**Locating a prescribed maximum zone-centre phonon frequency without LO shift within crystals of four elements**

Among 12 crystals of four elements, the search looks for a maximum zone-centre phonon frequency without LO shift of 371.84 cm⁻¹, allowing 20.00 cm⁻¹. Each candidate is calculated separately with PET-OMAD-S in UPET.

Previous calculations provide the following volume per atom for the candidates.

```
candidate   structure  volume per atom (Å³)
ZrHf2C2N        P-3m1                12.131
Zr5HfCN5         P3m1                11.867
Zr2HfTiN2        Amm2                14.615
Sr2TlCdHg4       R-3m                25.677
YZn3As2P        P-6m2                25.295
AlIn3Sb3N        Pmm2                27.341
GaIn3As2N2      P-4m2                19.960
WMoSiC           Pmm2                12.702
Zn2Pb2Te3S         Pm                29.072
In2AgAsSe2      I-4m2                27.653
K2HgSnTe4       I-42m                32.942
TaNbV2O10          Pm                12.882
```

The search is guided by earlier results for crystals of four elements, in which a larger volume per atom mostly came with a lower maximum zone-centre phonon frequency without LO shift. Run 1: TaNbV2O10, with a maximum zone-centre phonon frequency without LO shift of 985.99 cm⁻¹. This is too high, so the next candidate has a larger volume per atom: K2HgSnTe4, with 32.942 Å³. It gives 183.55 cm⁻¹. Linear estimate from the last two results: a volume per atom of about 28.235 Å³. The closest remaining candidate is In2AgAsSe2, at 27.653 Å³. Result: 214.51 cm⁻¹. Since the value is below the target, the search moves to a smaller volume per atom. YZn3As2P, at 25.295 Å³, yields 384.98 cm⁻¹. This crystal is the one sought, and the search stops after four runs.